# Band gap of MgCd2S3 (P3m1) as a function of biaxial strain in the (0001) plane

At which biaxial strain in the (0001) plane does the band gap of MgCd2S3 (P3m1) reach 1.261 eV, within 0.010 eV? WC calculations in GPAW with local orbitals answer this. The crystal structures were relaxed beforehand with PBEsol. The answer is limited to the computed settings, which are 0, +1.2, +2.4 and +3.6 %.

A first calculation at +2.4 % yields 1.379 eV. Since the result exceeds the target and a single run cannot show the direction, +3.6 % is tried next. The result is 1.265 eV. This satisfies the tolerance. No more settings are tried.